**The shear strain between [110] and [001] at which BaTiO3 (P4mm) attains a prescribed maximum zone-centre phonon frequency without LO shift**

The question is at which shear strain between [110] and [001] the maximum zone-centre phonon frequency without LO shift of BaTiO3 (P4mm) reaches 532 cm⁻¹, within 2 cm⁻¹. It is answered by calculations with PBEsol in VASP. At settings other than 0, +1.8, +3.6 and +5.4 %, no runs could be done.

The first run, at 0 %, gives 523 cm⁻¹. The value from the first run is too low, and that run used the extreme setting. Accordingly, the search continues on the one remaining side with +3.6 %, which gives 543 cm⁻¹.

A linear estimate from the last two results places the target near +1.6 %. The run is made at +1.8 %, the closest available setting, and yields 533 cm⁻¹. The result therefore agrees with the target of 532 cm⁻¹ within the tolerance, and no further run is needed.